The search seeks, among 11 crystals that contain selenium, one with an effective hole mass of 0.12 mₑ to within 0.02 mₑ, calculating each candidate in turn with PBEsol+D3 in SIESTA 5.4.2. The table lists the minimum direct gap of each candidate as obtained in earlier calculations.

| candidate | minimum direct gap (eV) |
|---|---|
| Al4Te2SeS (P3m1) | 1.15 |
| In2SeS (R3m) | 0.43 |
| Zn2HgTe2Se (I-4m2) | 0.37 |
| Cd2TeSe (Pmn2_1) | 0.52 |
| In2HgSe4 (I-4) | 0.49 |
| MgSe (zinc blende) | 2.72 |
| Zn4TeSe3 (P-43m) | 1.23 |
| Mg5ZnSe6 (Cmmm) | 1.01 |
| SrMgSe2 (R-3m) | 2.37 |
| Cd5TeSe2S2 (I-4m2) | 0.64 |
| Mg5Se2S3 (R3m) | 2.70 |

Candidates are selected according to a trend among crystals that contain selenium: earlier results show that a larger minimum direct gap mostly goes with a larger effective hole mass.

Starting with Zn2HgTe2Se, the result is 0.09 mₑ. Too low, so the search turns to a larger minimum direct gap, choosing Cd2TeSe (0.52 eV), which gives 0.17 mₑ. The last two results, joined by a straight line, point to a minimum direct gap near 0.43 eV. Among those left, In2SeS at 0.43 eV is closest, and it gives 0.14 mₑ. This crystal is therefore the one sought, and the search ends.